### The pressure at which ZnHgS2 (P3m1) reaches a set lattice parameter a

Runs with MACE-MPA-0 in MACE are used to find the pressure at which ZnHgS2 (P3m1) reaches a lattice parameter a of 3.9747 Å. A deviation of up to 0.0030 Å is accepted. Calculations are available only at 0, 1, 2 and 3 GPa.

The first run is at 0 GPa. It gives 4.0208 Å. A result that is too high calls for a change of setting. The change is chosen because pressure usually shortens the lattice parameters. 2 GPa is taken next. It yields 3.9731 Å. The result matches the target of 3.9747 Å within the tolerance. No further run is needed. The runs interpolate to about 1.93 GPa for a value of exactly 3.9747 Å.